Using SevenNet-l3i5 in SevenNet 0.13.0, we calculate the Debye temperature of 10 crystals that contain tin one at a time until we find one at 209.26 K, within 20.00 K. To guide the choice, the table gives the mean atomic mass of every candidate, which we already have.

| candidate | structure | mean atomic mass (u) |
|---|---|---|
| CaHf2SnO6 | P4/mmm | 61.2 |
| GeSnTeSe | R3m | 99.5 |
| SnSe | rock salt | 98.8 |
| Hf2GeSnO8 | P2 | 56.4 |
| Mn6GeSn | P4/mmm | 65.1 |
| Hf2Sn2SeS7 | Cm | 74.8 |
| Ni3Sn | Cu3Au type | 73.7 |
| HfSi2SnO8 | P-1 | 40.1 |
| Al4CdSnO8 | C2/m | 33.4 |
| ZnAl6SnN8 | Pm | 28.6 |

Earlier results for crystals that contain tin show that those with a higher mean atomic mass mostly have a lower Debye temperature. We use this to guide the choice of candidates. For the first candidate, CaHf2SnO6, the result is 460.15 K. That is too high, so the next candidate should have a higher mean atomic mass. We chose SnSe, whose mean atomic mass is 98.8 u, and it gives 208.99 K. This is within the tolerance, so this crystal is the one sought.